Search over pressure for Zr3Ni3Sb4 (I-43d). Target maximum zone-centre phonon frequency without LO shift: 288 cm⁻¹ ± 1 cm⁻¹. Method PET-OMAD-S, program UPET 0.3.1. The grid of settings is fixed at 0, 2.5, 5 and 7.5 GPa, so every run has to use one of these.

Starting at 0 GPa: 278 cm⁻¹.

Run one sat at the edge of the available settings and came out too low. With one side left to search, 2.5 GPa is next. Result: 288 cm⁻¹. Close enough to the target of 288 cm⁻¹. Search finished.